Using PBEsol in VASP, I calculate the transverse speed of sound of 10 crystals of space group P4/mmm one at a time until one gives 1.25 km/s within 0.09 km/s. The table gives the volume per atom of each candidate, taken from earlier calculations.

| candidate | volume per atom (Å³) |
|---|---|
| Ti2MnCo | 12.6 |
| SrCaNb2O6 | 12.8 |
| NaLiH2 | 11.1 |
| ScAl2InN4 | 10.3 |
| K2PtBr4 | 33.1 |
| AgIr2W | 15.1 |
| HfTiCO | 10.7 |
| Ti2NbAl5 | 15.7 |
| CoRu2W | 13.1 |
| HfTa3C4 | 11.2 |

For crystals of space group P4/mmm, a larger volume per atom has mostly gone with a lower transverse speed of sound in earlier results, and this guided my choice.

I start with Ti2MnCo, whose transverse speed of sound comes out at 3.44 km/s.

Too high, so next comes K2PtBr4 with a larger volume per atom of 33.1 Å³, giving 1.28 km/s.

So this crystal is the one I was looking for, found after two runs.